### Screening crystals of three elements for a target bulk modulus

Using SevenNet with SevenNet-l3i5, we screen 12 crystals of three elements one by one for a bulk modulus of 319.4 GPa within 7.0 GPa.

Previously calculated volumes per atom of the candidates are given below.

\begin{tabular}{lr}
\hline
candidate & volume per atom (Å³) \\
\hline
InAu2Pd (P3m1) & 18.66 \\
VMo2N3 (R32) & 9.74 \\
Mg2Hg3O5 (Imm2) & 15.89 \\
FeCo3Si4 (R3) & 10.91 \\
MnFeNi (P3m1) & 10.47 \\
Hf3CrN4 (Pm-3m) & 11.16 \\
ZrWC (P3m1) & 14.59 \\
Ni2Pt7Ir (Cm) & 14.74 \\
CoIrRu (P3m1) & 13.37 \\
ScPtSb (half-Heusler) & 21.78 \\
Zn5TeS4 (I-4m2) & 21.99 \\
AlInS3 (P6\_3/mmc) & 21.22 \\
\hline
\end{tabular}

Guided by earlier results, in which crystals of three elements with a larger volume per atom mostly show a lower bulk modulus, the search proceeds accordingly. For FeCo3Si4, the first candidate, the bulk modulus is 204.7 GPa. The value is too low. VMo2N3, with a smaller volume per atom (9.74 Å³), gives 321.3 GPa. This is the crystal sought, found after two runs.